### Volume per atom of Zr2HfCN2 (P3m1) as a function of biaxial strain in the (11-20) plane

This search uses PBE in Quantum ESPRESSO 7.5 to find out at which biaxial strain in the (11-20) plane the volume per atom of Zr2HfCN2 (P3m1) comes to 11.97 Å³, within 0.03 Å³. Runs can be done only at -3, -2, -1 and 0 %, and at no other settings.

Run one is at 0 % and comes out at 12.31 Å³.
The value so far is too high. Since stretching a crystal usually gives it more volume, the next run uses −2 %, which gives 11.97 Å³.
That falls within tolerance, which finishes the search in two runs.